Finding the biaxial strain in the (10-10) plane that gives Al3InO6 (R3) a target band gap

At which biaxial strain in the (10-10) plane does the band gap of Al3InO6 (R3) reach 3.57 eV, within 0.01 eV? Calculations with PBEsol in VASP answer this. Calculations are available only at the following settings: -0.75, 0, +0.75 and +1.5 %.

Starting at 0 %, the run gives 3.63 eV. The result exceeds the target. A second run at +1.5 %, needed to find the direction, yields 3.49 eV. A straight line through the last two runs reaches the target at about +0.64 %. The nearest available setting is +0.75 %, which gives 3.57 eV. The result is close enough to the target of 3.57 eV, and the search stops here.